The aim of this series of runs is to find the biaxial strain in the (0001) plane at which the minimum direct gap of Li2HfMoO6 (R3) reaches 4.521 eV, within 0.005 eV. Each run is an HSE06 calculation in VASP 6.6.1. Structural relaxation was done in a separate, earlier step with PBEsol, and the values here were computed on the resulting structures. The settings available for runs are -1.6, -0.8, 0, +0.8 and +1.6 %, and each run uses exactly one of them.

The initial run is made at -0.8 % and gives 4.564 eV.

The value is above the target. Since one run alone does not tell in which direction to go, a second one follows at -1.6 %, giving 4.523 eV. That result lies close enough to the target of 4.521 eV, and no further runs were needed.